I want to know at which biaxial strain in the (100) plane the band gap of Ga2SeS2 (Imm2) comes to 0.45 eV, within 0.01 eV. To find out, I run PBE calculations in VASP 6.6.1. The settings at which I am able to carry out runs are -1.2, 0, +1.2 and +2.4 %.

My first run is at 0 %. The result is 0.53 eV. The value so far is too high, but I do not yet know which way to go. A second run at +1.2 % gives 0.49 eV. A straight line through the last two runs reaches the target at about +2.4 %. The nearest setting available is +2.4 %, which gives 0.45 eV. With this I have reached 0.45 eV within the tolerance, after three runs in all.